Which of 12 crystals that contain strontium has an effective hole mass of 0.602 mₑ, within 0.020 mₑ? The effective hole mass is calculated with PBEsol in the unnamed code, one candidate at a time.

The band gap of the candidates, from earlier calculations, is as follows.

| candidate | structure | band gap (eV) |
|---|---|---|
| BaSr5O6 | P-62m | 2.8 |
| SrZnSO | Cmcm | 2.3 |
| Sr3CaO4 | Pm-3m | 3.2 |
| Sr2CdWO6 | Imm2 | 2.9 |
| SrCa4O5 | C2/m | 3.4 |
| Sr4CaO5 | I4/m | 3.3 |
| Sr3Si2Sb4 | C2/c | 0.4 |
| Ba2SrS3 | Immm | 2.1 |
| SrHfTiSnO6 | Pmm2 | 1.5 |
| SrTaNO2 | I4/mcm | 0.8 |
| SrCaO2 | P-3m1 | 3.0 |
| Sr2CrHgS4 | P4/mmm | 0.4 |

The choice is guided by earlier results for crystals that contain strontium, in which a larger band gap mostly comes with a larger effective hole mass.

The search starts with SrTaNO2, which gives 0.375 mₑ.

To bring the value up, we pick a crystal whose band gap is larger: Ba2SrS3, at 2.1 eV. The result is 0.543 mₑ.

From a straight line through the two latest results, we expect the target near a band gap of 2.6 eV. The nearest remaining candidate is BaSr5O6, with 2.8 eV, which gives 0.783 mₑ.

The linear estimate from the last two results is a band gap of about 2.3 eV. Of the crystals left, SrZnSO, at 2.3 eV, is nearest, and it gives 0.597 mₑ.

The search is therefore complete after four runs, and this crystal is the answer.